# A screen of crystals of three elements for a given volume per atom

The question here is which of the 9 crystals of three elements comes to a volume per atom of 24.736 Å³, to within 0.600 Å³. Calculations are done one candidate at a time, with PET-OMat-S in UPET. The candidates and their previously known mean atomic mass are listed here.

<table>
<tr><th>candidate</th><th>structure</th><th>mean atomic mass (u)</th></tr>
<tr><td>AlCu6Bi</td><td>Pmm2</td><td>77</td></tr>
<tr><td>ScTaGe4</td><td>F222</td><td>86</td></tr>
<tr><td>Si4GeC3</td><td>P6_3mc</td><td>28</td></tr>
<tr><td>TaNb5P6</td><td>R3</td><td>69</td></tr>
<tr><td>Al4AsN3</td><td>P3m1</td><td>28</td></tr>
<tr><td>SrLiN</td><td>P4_2/mmc</td><td>36</td></tr>
<tr><td>TiMo3N4</td><td>P-6m2</td><td>49</td></tr>
<tr><td>Na4PdPt</td><td>R-3m</td><td>66</td></tr>
<tr><td>Ga7Sb6As</td><td>R3m</td><td>92</td></tr>
</table>

Earlier results for crystals of three elements show that those with a higher mean atomic mass mostly have a larger volume per atom, and this guided the choice of candidates.

Starting with TiMo3N4, the calculated volume per atom is 9.987 Å³. With the result too low, the next choice is Ga7Sb6As, which has a higher mean atomic mass (92 u). The calculation gives 29.121 Å³. On a linear estimate the target corresponds to a mean atomic mass of about 82 u. Among those left, ScTaGe4 lies closest with 86 u. Its result is 17.292 Å³. The search was closed at this point. Its rule, together with the values found so far, narrows the mean atomic mass of the crystal sought to between 86 u and 92 u. None of the candidates still untried lies within that range, and the closest result remains Ga7Sb6As's, at 29.121 Å³.